### Finding the biaxial strain in the (001) plane that gives ScGaSiGeO7 (P1) the wanted mean nearest-neighbour distance

Problem: at which biaxial strain in the (001) plane does the mean nearest-neighbour distance of ScGaSiGeO7 (P1) reach 1.741 Å, to within 0.001 Å? We answer this with r2SCAN calculations in the unnamed code. Keep in mind that calculations are available only at -3, -2, -1 and 0 %, so the answer has to be one of these settings.

At −2 %, the first calculation yields 1.729 Å. So far the result is too low. Recall that stretching a crystal usually moves its atoms apart. Following that, we try −1 % next and obtain 1.735 Å. The linear estimate through the last two runs is about 0.0 %. At 0 %, the nearest setting available, the result is 1.741 Å. This is within the tolerance, so the search stops here.